Finding a crystal with a given minimum direct gap among crystals that contain silicon

The task is to find, among 9 crystals that contain silicon, one with a minimum direct gap of 6.560 eV to within 0.200 eV. I run r2SCAN+rVV10 in VASP for one candidate after another. I list below the known volume per atom of the candidates, as obtained in earlier calculations.

| candidate | structure | volume per atom (Å³) |
|---|---|---|
| TiSiC2 | P-4m2 | 11.697 |
| SiGe2SnO8 | Immm | 9.605 |
| Mg2SiGeO6 | R3 | 9.178 |
| SiO2 | rutile | 7.762 |
| SiGe | P3m1 | 21.312 |
| Mg2SiSnO6 | R3 | 9.844 |
| SiC | P6_3mc | 10.294 |
| SiPb5O8 | P-1 | 15.405 |
| SiO2 | P6_422 | 13.605 |

The choice follows what earlier results show for crystals that contain silicon, namely that the minimum direct gap tends to fall as the volume per atom rises.

For TiSiC2, the first candidate, the minimum direct gap comes out as 0.803 eV.

Below the target. A crystal with a smaller volume per atom comes next, SiO2 (rutile) with 7.762 Å³, giving 6.523 eV.

With this crystal the search is complete after two runs.